### NaLiMg2F6 (Amm2): finding the pressure that gives the wanted lattice parameter b

At which pressure does the lattice parameter b of NaLiMg2F6 (Amm2) reach 2.90 Å, within 0.01 Å? I answered this with LDA calculations in SIESTA. The only settings available for runs are 0, 2.5, 5 and 10 GPa.

I started at 5 GPa, which gives 2.87 Å. The result so far is too low. Since pressure usually shortens the lattice parameters, I moved to 0 GPa, which gives 2.92 Å. From a linear estimate over the last two runs, the target should be near 2.0 GPa. The nearest setting I can use is 2.5 GPa: 2.90 Å. This lies within the tolerance, which ends the search after three runs.